# Finding the strain along [11-20] under uniaxial stress that gives GaS (P6_3/mmc) the wanted minimum direct gap

We want to find the strain along [11-20] under uniaxial stress at which GaS (P6_3/mmc) has a minimum direct gap of 1.029 eV, within 0.020 eV. The runs are done with optB88-vdW in SIESTA 5.4.2. Keep in mind that calculations are available only at 0, +1, +2 and +3 %, so the answer has to be one of these settings.

The first run, at 0 %, gives 1.263 eV.

Result of the first run, at an extreme setting: too high. Settings on one side are therefore excluded, and +2 % is run next. It gives 1.068 eV.

Since the last step helped but did not reach the target, we push on to +3 % and get 0.968 eV.

We have run out of settings. The results for +2 % and +3 %, two neighbours in the list, bracket the target of 1.029 eV, but each misses it by more than the tolerance allows. The nearer one is +2 % with 1.068 eV. Linear interpolation between the two suggests a value of about +2.4 % would hit the target.